Finding the biaxial strain in the (0001) plane that gives Sc4InN5 (R-3m) a chosen in-plane stress

We want the in-plane stress of Sc4InN5 (R-3m) to come to -7.149 GPa, within 0.700 GPa, and ask which biaxial strain in the (0001) plane achieves this. The answer comes from PBE calculations in VASP 6.6.1. We can carry out runs at -1.6, -0.8, +0.8 and +1.6 % and at no other settings.

Our first calculation is made at +1.6 %. It gives 6.763 GPa. So far the value is too high. Physics gives a clear hint here: more stretching needs more tensile stress. Following that hint, we move to +0.8 % and obtain 3.498 GPa. A linear estimate from the last two runs puts the target near -1.81 %. The nearest setting we can use is -1.6 %, and it gives -7.613 GPa. This is within the tolerance, and the search ends here after three runs.

All of these runs are gathered in the table that follows, listed in the order in which they were done.

| strain (%) | in-plane stress (GPa) |
|---|---|
| 1.6 | 6.763 |
| 0.8 | 3.498 |
| -1.6 | -7.613 |